This workflow searches 14 crystals of space group Imm2 for one whose volume per atom equals 29.2 Å³ to within 0.8 Å³, calculating candidates one after another with SCAN in VASP 6.6.1. The following table lists the known mean atomic mass of each candidate.

| candidate | mean atomic mass (u) |
|---|---|
| Ga5SbAs2P2 | 68.2 |
| AlGaInP3 | 50.7 |
| Hf2CoNi2Si4 | 71.7 |
| MgCd2Te3 | 105.3 |
| B5SbAs2P2 | 38.8 |
| AlGaInAs3 | 72.7 |
| In3AsPN | 77.4 |
| GaIn2SbAs2 | 95.2 |
| TiTaN2 | 64.2 |
| NbVP2 | 51.4 |
| YGa3InN5 | 48.3 |
| TaVP2 | 73.5 |
| Si3GeSn2 | 65.7 |
| TaCrN2 | 65.2 |

Among crystals of space group Imm2, earlier results show that those with a higher mean atomic mass mostly have a larger volume per atom. This guides the choice of the next candidate.

Starting the search, TaCrN2 is calculated first and gives 9.4 Å³.

With the last result too low, MgCd2Te3 is chosen next for its higher mean atomic mass of 105.3 u. Its calculation gives 34.3 Å³.

Following a straight line through the previous two results, the target should lie at a mean atomic mass near 97.1 u. Of the crystals not yet calculated, GaIn2SbAs2 (95.2 u) is closest, giving 28.3 Å³.

No crystal found in the search reaches 29.2 Å³, and the workflow therefore closes after three runs. Following the rule used to choose candidates, and in light of the values already computed, the mean atomic mass of the wanted crystal is expected to lie between 95.2 u and 105.3 u. None of the untried candidates does, so the search ends with GaIn2SbAs2's 28.3 Å³ as the closest result.